### Tuning the mean nearest-neighbour distance of GeO2 (rutile) by thickness of a film with (100) faces

We seek the thickness of a film with (100) faces for which the mean nearest-neighbour distance of GeO2 (rutile) equals 1.8692 Å within 0.0009 Å. The calculations are done with MACE-MPA-0 using MACE. Runs were possible only at the settings 6.7, 11.2, 15.6 and 20.1 Å.

We begin at 20.1 Å. The result is 1.8873 Å.

Since the first setting lies at one end of the range, a result that is too high leaves only one side open. The search moves to 15.6 Å. This run gives 1.8841 Å.

The last change helped but was not enough. The next setting is 11.2 Å, which gives 1.8784 Å.

The last step went the right way but not far enough. The next run is at 6.7 Å, further on. It gives 1.8691 Å.

The tolerance is met, and the search stops after four runs.